Picking one of the crystals that contain oxygen by its volume per atom

The task is to find, among 9 crystals that contain oxygen, a crystal with a volume per atom of 9.49 Å³ give or take 0.20 Å³. We work through the candidates one by one, using r2SCAN in the unnamed code. The mean atomic mass of the candidates is already available and is listed here.

```
candidate,structure,mean atomic mass (u)
La3LuO6,Cm,69
MgZnSi2O6,R3,24
Ba2NbFeO6,Fm-3m,52
BaNb2PbO6,P4/mmm,63
SrTiO3,R3m,37
RbBrO3,R3m,43
MgZnSi4O10,Amm2,23
Mg2ZnO3,P2_1/m,27
CaSnO3,R-3,41
```

Earlier results show that, for crystals that contain oxygen, the volume per atom is mostly larger where the mean atomic mass is higher. This is the rule we use to pick candidates.

1. The search opens with BaNb2PbO6, whose calculated volume per atom is 13.57 Å³.
2. Too high. The next candidate should have a lower mean atomic mass, so we pick CaSnO3, with 41 u, and get 13.37 Å³.
3. The result is above the target. We therefore move to a lower mean atomic mass and try MgZnSi4O10 (23 u), which gives 9.52 Å³.

This is the crystal that meets the target, found after three runs.